**Finding the biaxial strain in the (001) plane that gives Al3Sb2As (Imm2) a chosen volume per atom**

At what biaxial strain in the (001) plane does the volume per atom of Al3Sb2As (Imm2) reach 27.03 Å³, within 0.06 Å³? We answer this with calculations using PET-MAD-S 1.6 in UPET 0.3.1. Only the following settings are available for runs: -3, -2, -1 and 0 %.

A first calculation at 0 % yields 27.20 Å³.

Here stretching a crystal usually gives it more volume. With the value so far too high, that places the next run at -1 %, and the result there is 26.92 Å³. No setting meets the target of 27.03 Å³. Its value lies between the results for the neighbouring settings -1 % and 0 %, but both miss the tolerance. The nearer one is -1 %, which gives 26.92 Å³. Interpolating linearly between them, the target would be reached at about -0.6 %.